It is to be found which of 12 crystals that contain zinc reaches a minimum optical phonon frequency of 46.9 cm⁻¹ to within 3.0 cm⁻¹. For this, HSE06 calculations in the unnamed code are run on one candidate at a time.

Below, the candidates are listed together with their mean nearest-neighbour distance, known from earlier calculations.

| candidate | structure | mean nearest-neighbour distance (Å) |
|---|---|---|
| Zn2GaPN4 | I-4 | 1.79 |
| TiZn2PbO6 | R3 | 1.96 |
| ZnTlAsSe | R3m | 2.53 |
| ZnGeSb2 | I-42d | 2.65 |
| ZnWN2 | P6_3/mmc | 2.13 |
| Zn2AlCu5 | I4/mmm | 2.59 |
| ZnSnAs2 | I-42d | 2.52 |
| BaZn2Ni | R3m | 2.66 |
| Zn2GaCuTe4 | I-42m | 2.62 |
| ZnAl2Se4 | I-42m | 2.42 |
| Cu2ZnSnS4 | I-4 | 2.35 |
| HfZn3Ga3 | R-3m | 2.77 |

Among crystals that contain zinc, a larger mean nearest-neighbour distance has mostly been found together with a lower minimum optical phonon frequency in earlier results. The choice of the next candidate is guided by this. A first calculation was made for Cu2ZnSnS4, giving 75.1 cm⁻¹. Since the result was too high, ZnTlAsSe was chosen next for its larger mean nearest-neighbour distance of 2.53 Å. A value of 41.4 cm⁻¹ was obtained. A linear estimate from the last two results places the target near a mean nearest-neighbour distance of 2.50 Å. The closest remaining candidate is ZnSnAs2, at 2.52 Å, for which 66.3 cm⁻¹ was obtained. At this stage the search is considered complete, with no crystal found. The results so far, read together with the search rule, point to a mean nearest-neighbour distance between 2.52 Å and 2.53 Å. No untried candidate is located in that range. Of all the results, the one for ZnTlAsSe came closest, at 41.4 cm⁻¹. The total effort amounted to three runs.